Using rSCAN in GPAW, we searched for the biaxial strain in the (0001) plane at which ZnSiN2 (R3m) has a minimum direct gap of 0.904 eV, within 0.007 eV. We took the structures from earlier relaxations with PBE. Only 0, +0.5, +1 and +1.5 % are available as settings for the runs.

The run at 0 % gives 1.003 eV.

Since the first run used an extreme setting and came out too high, the search could only continue in one direction. +1 % was next and gave 0.906 eV.

The search stops here, since the result matches 0.904 eV within the tolerance.